We searched for the biaxial strain in the (001) plane at which SiGeSn2O8 (Pmmm) had a strain normal to the plane of -0.195 %, allowing a deviation of 0.040 %. All runs used PBEsol in Quantum ESPRESSO. We restricted ourselves to -1, -0.5, +0.5 and +1 %, because no calculations could be carried out at any other setting.

We began with a run at -0.5 %, which gave 0.185 %. We were too high at this stage. Since a crystal that is stretched in a plane usually gets thinner across it, we moved to +0.5 %, on the side that should correct this. That run gave -0.184 %. The value lay within the tolerance, and the search was complete after two runs.